Matching a required work function within films with (001) faces that contain oxygen

Among 13 films with (001) faces that contain oxygen, which one has a work function of 1.42 eV to within 0.20 eV? I find out by calculating candidates one by one with r2SCAN, in VASP 6.6.1. For each candidate, the table gives its mean nearest-neighbour distance from earlier calculations.

| candidate | crystal structure | film | mean nearest-neighbour distance (Å) |
|---|---|---|---|
| MoO2(001) | P4_2/mnm | 5.4 Å | 1.896 |
| Ba2MoO4(001) | I4/mmm | 6.7 Å | 2.253 |
| LiFeO2(001) | I4_1/amd | 6.1 Å | 2.011 |
| PtO2(001) | Pnnm | 7.9 Å | 1.961 |
| VO2(001) | P4_2/mnm | 5.6 Å | 1.777 |
| Ba2IrO4(001) | I4/mmm | 13.2 Å | 2.228 |
| CsO2(001) | I4/mmm | 17.9 Å | 1.873 |
| RuO2(001) | rutile | 7.7 Å | 1.885 |
| Sr2VO4(001) | I4/mmm | 6.3 Å | 2.136 |
| AgO(001) | P2_1/c | 8.1 Å | 2.057 |
| TiRuO4(001) | P2_1/c | 4.9 Å | 1.850 |
| BaCuO2(001) | Cmcm | 6.0 Å | 2.062 |
| Ti2NbWO8(001) | Immm | 6.8 Å | 1.911 |

Earlier results for films with (001) faces that contain oxygen show that those with a larger mean nearest-neighbour distance mostly have a smaller work function, and I use this to guide the choice.

For Sr2VO4(001), the first candidate, the result is 1.93 eV.

To bring the value down I take Ba2IrO4(001), whose mean nearest-neighbour distance of 2.228 Å is larger. It yields 2.16 eV.

Contrary to the rule of thumb, Ba2IrO4(001) lands further from the target. The mean nearest-neighbour distance evidently does not decide everything, and the search goes on. Since the result lies above the target, I choose a candidate with a larger mean nearest-neighbour distance. It is Ba2MoO4(001) (2.253 Å), and the result is 1.45 eV.

This crystal meets the target of 1.42 eV, so the search ends here.